Which of 10 films with (010) faces that contain arsenic had an electron affinity of 3.4 eV, within 0.1 eV? The electron affinity was calculated for one candidate at a time with HSE06@PBE in GPAW 26.7.0. All crystal structures had been relaxed beforehand using LDA. Previous calculations supplied the starting point, namely the band gap of each candidate, listed here.

\begin{tabular}{lrrr}
\hline
candidate & crystal structure & film & band gap (eV) \\
\hline
Ga2InAs3(010) & Imm2 & 18.3 Å & 1.234 \\
AlGa4As5(010) & Cm & 8.0 Å & 1.656 \\
GaIn2AsP2(010) & Imm2 & 12.2 Å & 1.687 \\
AlIn2As2P(010) & Cm & 8.2 Å & 1.933 \\
Ga3AlAs4(010) & Cm & 6.0 Å & 1.464 \\
AlGa2In2As5(010) & Cm & 8.2 Å & 1.673 \\
Al2In2As3P(010) & Cm & 8.2 Å & 1.857 \\
GaAlAs2(010) & Cm & 4.0 Å & 2.624 \\
AlIn3As4(010) & Cm & 4.2 Å & 2.191 \\
GaAl3As4(010) & Cm & 9.9 Å & 2.104 \\
\hline
\end{tabular}

Earlier results for films with (010) faces that contain arsenic showed that those with a larger band gap mostly had a smaller electron affinity, and this guided the choice. First came AlIn2As2P(010), and its electron affinity turned out to be 3.6 eV. Since the value was above the target, GaAl3As4(010) was tried next, with a larger band gap of 2.104 eV. The result was 3.7 eV. The value for GaAl3As4(010) ended up further from the target, so the band gap evidently did not settle everything. The search proceeded. With the result too high, the next pick was GaAlAs2(010), whose band gap was larger at 2.624 eV. It gave 3.4 eV. The match was close enough to 3.4 eV, and the search among the crystals ended with this one.